This entry records a search for the share of Se replaced by S at which PdSe2 (Pa-3) has a mean nearest-neighbour distance of 2.534 Å, to within 0.010 Å. All runs use SevenNet-0 in SevenNet 0.13.0. It should be recorded that runs were possible at 0, 37.5, 50, 87.5 and 100 % and at no other settings.

At 100 %, the result was 2.252 Å. Since the first run already sat at the end of the range and fell short of the target, the only settings left to test are on the opposite side. Setting 87.5 % was taken next and gave 2.264 Å. The direction was correct but the step too small. Continuing to 50 % gave 2.361 Å. Since the last step did not go far enough, 37.5 % was tried next. The result was 2.397 Å. The target was approached but not reached. The next run was therefore made further along, at 0 %, and it gave 2.539 Å. The target is thus met within the tolerance, and the search concludes. For a result of exactly 2.534 Å, interpolation between the runs indicates about 1.3 %.

The following table lists the runs in the order of their execution.

```
share replaced (%)  mean nearest-neighbour distance (Å)
100                                               2.252
87.5                                              2.264
50                                                2.361
37.5                                              2.397
0                                                 2.539
```